Ionisation energy across films with (11-20) faces

Among 12 films with (11-20) faces, I searched for one with an ionisation energy of 5.051 eV, within 0.050 eV. The calculations used r2SCAN in VASP, one candidate per run. I looked up the band gap for each candidate in earlier calculations. The table below lists them.

| candidate | crystal structure | film | band gap (eV) |
|---|---|---|---|
| Si(11-20) | R-3 | 11.7 Å, H-capped | 0.81 |
| In5Sb2AsP2(11-20) | R3m | 8.7 Å | 1.17 |
| CaGaGeH(11-20) | P3m1 | 8.3 Å | 0.80 |
| ScInN2(11-20) | P3m1 | 8.9 Å | 1.54 |
| GaInP2(11-20) | P3m1 | 8.0 Å | 1.97 |
| Cd2TeS(11-20) | R3m | 8.7 Å | 1.82 |
| GaAlAs2(11-20) | R3m | 8.1 Å | 1.41 |
| In2SbAs(11-20) | P3m1 | 8.9 Å | 1.23 |
| Cd3Hg2Se2S3(11-20) | R3m | 8.6 Å | 1.45 |
| Ge4SnTe4Se(11-20) | R3m | 6.3 Å | 0.81 |
| ZnSiN2(11-20) | P3m1 | 9.1 Å | 1.40 |
| ZnCdSeS(11-20) | R3m | 8.0 Å | 2.15 |

The choice was guided by earlier results for films with (11-20) faces. In those, a larger band gap mostly came with a higher ionisation energy.

I started with CaGaGeH(11-20), which gives 4.292 eV. Too low, so I picked GaAlAs2(11-20), whose band gap is larger at 1.41 eV. Its result is 5.444 eV. Too high, so I picked In5Sb2AsP2(11-20), whose band gap is smaller at 1.17 eV. Its result is 5.071 eV. The answer is In5Sb2AsP2(11-20), at 5.071 eV.